The aim was to find, among 11 crystals that contain yttrium, one whose volume per atom is 19.9 Å³ to within 0.4 Å³, calculating candidates one after another with PET-MAD-S 1.6 in UPET 0.3.1.

We already had the mean atomic mass of each candidate, listed here.

```
candidate    structure  mean atomic mass (u)
Y2GaIn2As         Amm2                 92.02
LuYMgOs          F-43m                119.60
Y2Al2BN5           R3m                 31.26
Y2MgGe2         P4/mbm                 69.48
Y2Re4SiGeC2       Amm2                104.74
Y2In          P6_3/mmc                 97.54
LuYSi2O7            C2                 39.28
Y4Al4SiGe3        Amm2                 59.13
Cs2NaYF6         Fm-3m                 49.17
LuYF6            Fm-3m                 47.23
YSc2InN4           R3m                 43.71
```

For crystals that contain yttrium, earlier results show a larger volume per atom mostly where the mean atomic mass is higher, so this trend guides the search.

Starting with Y2Al2BN5, we obtain 12.6 Å³. This is too low, so we turned to a crystal with a higher mean atomic mass: Y2MgGe2, whose mean atomic mass is 69.48 u, gives 22.4 Å³. The last two results, taken on a straight line, call for a mean atomic mass near 59.73 u, and the best match remaining, Y4Al4SiGe3 with 59.13 u, gives 20.1 Å³. This lies within the tolerance around the target of 19.9 Å³, so this crystal is the one sought, found after three runs.